Crystals of space group P4/nmm that contain silicon screened by density

The search covers 9 crystals of space group P4/nmm that contain silicon. Goal: a density of 2.2 g/cm³, within 0.1 g/cm³. Each candidate is run separately with LDA in CP2K 2026.2. Already at hand is the mean atomic mass of every candidate:

| candidate | mean atomic mass (u) |
|---|---|
| CoNiSi4 | 38 |
| ZrCuSi2 | 53 |
| ZrSiS | 50 |
| NaGaSi | 40 |
| TiSi | 38 |
| NaAlSi | 26 |
| ZrCuSiAs | 64 |
| ZrSiTe | 82 |
| ZrSiSe | 66 |

Earlier results for crystals of space group P4/nmm that contain silicon show that a higher mean atomic mass mostly goes with a higher density. This guides the choice.

Starting with NaGaSi gives 3.3 g/cm³. To bring the value down, the next candidate has a lower mean atomic mass: CoNiSi4 (38 u). It returns 5.2 g/cm³. The rule of thumb fails for CoNiSi4, whose result drifted from the target. More than mean atomic mass is at work. To bring the value down, the next candidate has a lower mean atomic mass: NaAlSi (26 u). It returns 2.2 g/cm³. This is the crystal that was looked for.